Among 12 crystals of space group P4/nmm that contain oxygen, we look for one with a volume per atom of 14.7 Å³, to within 0.6 Å³. Each candidate is calculated in turn with PET-OMat-S, using UPET 0.3.1.

The table below lists the known mean atomic mass of each candidate.

| candidate | mean atomic mass (u) |
|---|---|
| MgZnO2 | 30.4 |
| KLaTiO4 | 41.4 |
| CuBiSeO | 91.9 |
| PrClO | 64.1 |
| SnSO | 55.6 |
| PrIO | 94.6 |
| CeBiS2O | 85.8 |
| ZrSeO | 62.1 |
| YFeAsO | 58.9 |
| Li2TiSiO5 | 18.9 |
| PrBrO | 78.9 |
| LiLaVO4 | 37.3 |

We are guided by earlier results for crystals of space group P4/nmm that contain oxygen, in which those with a higher mean atomic mass mostly show a larger volume per atom.

For PrClO, the first candidate, the volume per atom is 19.3 Å³. We are above the target, so we move to a lower mean atomic mass and take KLaTiO4 (41.4 u). The result is 14.6 Å³. With this crystal the target of 14.7 Å³ is met, and the search ends after two runs.